At which pressure does the minimum direct gap of Li4BrCl3 (R-3m) reach 5.100 eV, within 0.050 eV? This was determined by rev-vdW-DF2 calculations in VASP 6.6.1. The geometries were taken from an earlier relaxation performed with PBE. Runs can be carried out at 0, 2, 4 and 8 GPa and at no other settings.

Starting at 0 GPa, the calculation returns 5.008 eV. The value from the first run, taken at an end of the range, was too low. Since the search cannot go further in that direction, it proceeds to 4 GPa, where the value is 5.429 eV.

Since the target falls between the values found at 0 GPa and 4 GPa, 2 GPa is chosen next. The result is 5.255 eV. The target of 5.100 eV lies between the results for 0 GPa and 2 GPa, which are neighbouring settings, but neither result falls within the tolerance. The closer of the two is 0 GPa, with 5.008 eV. Linear interpolation between the two results places the target at about 0.7 GPa.